Which share of S replaced by Se gives CuInS2 (P-4m2) the wanted density?

Here I looked for the share of S replaced by Se that gives CuInS2 (P-4m2) a density of 4.8 g/cm³, allowing a deviation of 0.1 g/cm³. All runs used PBEsol in VASP. Since the calculations can only be done at 0, 12.5, 62.5, 87.5 and 100 %, the question really comes down to which of these settings gets closest.

Starting at 12.5 %, the value is 5.0 g/cm³. This is above the target. With only one point it is not clear in which direction to move, so I tried 87.5 % next, which gives 5.7 g/cm³. That step went the wrong way, so the next run is at 0 %, on the other side. It gives 4.8 g/cm³. This result is within the tolerance, which ends the search.